# Which of the crystals that contain sodium has the effective hole mass we need

This search covers 13 crystals that contain sodium and looks for an effective hole mass of 0.61 mₑ within 0.06 mₑ, using PBE as implemented in VASP for one candidate after another.

Before starting, it helps to have the minimum direct gap of each candidate at hand. These values come from earlier calculations:

\begin{tabular}{lrr}
\hline
candidate & structure & minimum direct gap (eV) \\
\hline
NaAlAsI & Fmmm & 1.347 \\
NaI & CsCl type & 2.821 \\
NaAgCl2 & P4/mmm & 3.238 \\
NaLaHf2Se6 & Amm2 & 0.941 \\
NaAlSiO4 & P6\_3 & 4.120 \\
NaBiSeS & I4\_1md & 0.877 \\
NaCuTe & P4/nmm & 0.608 \\
NaAg3Cl4 & P-43m & 1.855 \\
NaLaHf2O6 & I-42m & 4.044 \\
Ba2NaTa3O10 & P4/mmm & 2.469 \\
NaAg4Br5 & C2/m & 1.235 \\
Na4BrCl3 & I4/mmm & 4.708 \\
NaSc2AgO4 & C2/m & 2.751 \\
\hline
\end{tabular}

Earlier results for crystals that contain sodium show that those with a larger minimum direct gap mostly have a larger effective hole mass. We use this to guide the choice among the candidates.

For NaAgCl2, the first candidate, the effective hole mass is 0.74 mₑ. The result is above the target. We move to a smaller minimum direct gap and pick NaSc2AgO4 (2.751 eV), which gives 1.77 mₑ. This goes against our rule of thumb: NaSc2AgO4 took us away from the target. So the minimum direct gap is only a rough guide, and the search goes on. To bring the value down we choose a smaller minimum direct gap: NaCuTe has 0.608 eV and gives 0.24 mₑ. A straight line through the last two results puts the target at a minimum direct gap of about 1.126 eV. Of the candidates left, NaAg4Br5 comes nearest (1.235 eV), and it gives 0.76 mₑ. Fitting a straight line to the last two results gives an estimated minimum direct gap of 1.054 eV. NaLaHf2Se6, at 0.941 eV, is the best match left. It yields 0.62 mₑ. The result lies within the tolerance, so this crystal is the one we wanted.